Matching a given mean nearest-neighbour distance among crystals that contain gallium

This section searches 11 crystals that contain gallium for one whose mean nearest-neighbour distance is 2.0660 Å, within 0.0300 Å. Each candidate is calculated separately with PBE in Quantum ESPRESSO.

The following table gives the known mean atomic mass of every candidate.

```json
[
  {"candidate": "YGa5Co", "structure": "P4/mmm", "mean atomic mass (u)": 70.9},
  {"candidate": "GaNiCuAg", "structure": "F-43m", "mean atomic mass (u)": 75.0},
  {"candidate": "YGa4N5", "structure": "Immm", "mean atomic mass (u)": 43.8},
  {"candidate": "GaSb", "structure": "zinc blende", "mean atomic mass (u)": 95.7},
  {"candidate": "ScGaIn2N4", "structure": "Cmmm", "mean atomic mass (u)": 50.0},
  {"candidate": "YGaIn2O6", "structure": "R3", "mean atomic mass (u)": 48.4},
  {"candidate": "Al3Ga3Sb5P", "structure": "P3m1", "mean atomic mass (u)": 77.5},
  {"candidate": "AlGa2In3Cu6O12", "structure": "P-31m", "mean atomic mass (u)": 45.2},
  {"candidate": "Ga2Ge2O7", "structure": "Fd-3m", "mean atomic mass (u)": 36.1},
  {"candidate": "GaAlN2", "structure": "Cm", "mean atomic mass (u)": 31.2},
  {"candidate": "AlGaPN", "structure": "I2_12_12_1", "mean atomic mass (u)": 35.4}
]
```

Earlier results for crystals that contain gallium show that a higher mean atomic mass mostly goes with a larger mean nearest-neighbour distance. This tendency guided the choice of candidates.

AlGa2In3Cu6O12 is calculated first and gives 1.9214 Å. Since the result is too low, ScGaIn2N4 is chosen next for its higher mean atomic mass of 50.0 u. Its calculated value is 2.2306 Å. A straight line through the last two results puts the target at a mean atomic mass of about 47.4 u. Of the remaining candidates, YGaIn2O6 comes nearest, with 48.4 u, and gives 2.0831 Å. Its value lies within the tolerance, and it is thus the crystal sought.